Calculations with r2SCAN+D3(BJ) in VASP 6.6.1 are used to answer one question: at which strain along [0001] under uniaxial stress does TiS2 (CdI2 type) reach a volume per atom of 19.34 Å³, within 0.03 Å³? Not every setting can be computed. The runs are limited to -2, -1, 0, +1 and +2 %.

Our first run is at 0 %. It yields 19.01 Å³. Here the result is too low. Since stretching a crystal usually gives it more volume, we can tell where to look rather than guess. The next run uses +1 %, and it yields 19.17 Å³. A straight line through the last two runs reaches the target at about +2.1 %. The nearest available setting is +2 %, which gives 19.35 Å³. The result lies within the tolerance, so no further runs are needed.